Which biaxial strain in the (11-20) plane brings the strain normal to the plane of Fe7Ge4 (P-6m2) to −0.4 %, within 0.1 %? Calculations with PBE in the unnamed plane-wave code can answer this. Runs are possible at -1, -0.5, +0.5 and +1 % and at no other settings.

At −1 %, the calculation gives 0.8 %. At this point the result is too high. It is known that a crystal that is stretched in a plane usually gets thinner across it, so the search moves to −0.5 %. This gives 0.4 %. Drawing a straight line through the two most recent points puts the target near +0.50 %, so the next run is at +0.5 %, the closest setting available, and it yields −0.4 %. That is close enough to the target of −0.4 %, and the search concludes after three runs.